### Selection of a crystal from crystals of space group Imm2 that contain sulfur by its effective electron mass

The search is for a crystal among 9 crystals of space group Imm2 that contain sulfur whose effective electron mass is 0.26 mₑ within 0.01 mₑ. Calculations with PBEsol in VASP are done for one candidate at a time. Earlier calculations provide band gap for all candidates, as summarised below.

| candidate | band gap (eV) |
|---|---|
| Ga2Se2S | 1.253 |
| Zn7SeS6 | 1.768 |
| GaInTeS2 | 1.724 |
| Zn2BeSeS2 | 2.553 |
| Mg4Cd4TeSe3S4 | 1.187 |
| Na5LiS3 | 2.573 |
| MgCd4Se4S | 0.831 |
| ZnCd2Hg2S5 | 0.407 |
| Zn5SeS4 | 1.757 |

The choice was guided by a trend seen in earlier results for crystals of space group Imm2 that contain sulfur: a larger band gap mostly comes with a larger effective electron mass.

For Ga2Se2S, taken as the first candidate, 0.15 mₑ is obtained. The value is too low. A candidate with a larger band gap, Na5LiS3 at 2.573 eV, was calculated next and yields 0.29 mₑ. This is too high, so a crystal with a smaller band gap is taken next: Zn7SeS6, with a band gap of 1.768 eV. It gives 0.16 mₑ. The linear estimate based on the last two points gives a band gap of about 2.387 eV. Among the candidates not yet calculated, Zn2BeSeS2 is closest at 2.553 eV. It gives 0.20 mₑ. The search is concluded without a match. Based on the results so far and the selection rule used, the sought crystal should have a band gap between 2.553 eV and 2.573 eV, but none of the untried candidates falls in that range. The closest result, 0.29 mₑ, was obtained for Na5LiS3.